### A target effective electron mass among single layers

Aim: among 13 single layers, find one with an effective electron mass of 0.33 mₑ, within 0.05 mₑ. Candidates are calculated one by one with PBEsol in FLEUR. Earlier calculations already provide the band gaps of the candidates, shown here:

```
candidate  band gap (eV)
CaHI                3.79
GaN                 2.36
CaHCl               3.76
CaHBr               4.06
ScAlO3              2.26
HfO2                4.82
AlInO3              0.77
Mo2Se3S             1.60
BaBi2Te4            1.13
SnBi2Te4            0.71
AlGaO3              1.57
PtO2                1.74
PbBi2Te4            1.00
```

Earlier results for single layers show that a larger band gap mostly goes with a larger effective electron mass, which guides the choice. Starting with Mo2Se3S, the calculated effective electron mass is 0.60 mₑ. The result is too high. Next comes SnBi2Te4, whose band gap is smaller (0.71 eV). It gives 0.10 mₑ. A straight line through the two latest results reaches the target at a band gap of about 1.12 eV. Next is BaBi2Te4, the closest left at 1.13 eV, giving 0.11 mₑ. To go up, the next choice is AlGaO3, whose band gap of 1.57 eV is larger. It gives 0.40 mₑ. Search closed without a match. The results so far and the search rule place the wanted crystal at a band gap between 1.13 eV and 1.57 eV, but none of the untried candidates falls in that range. The closest result was that of AlGaO3, at 0.40 mₑ.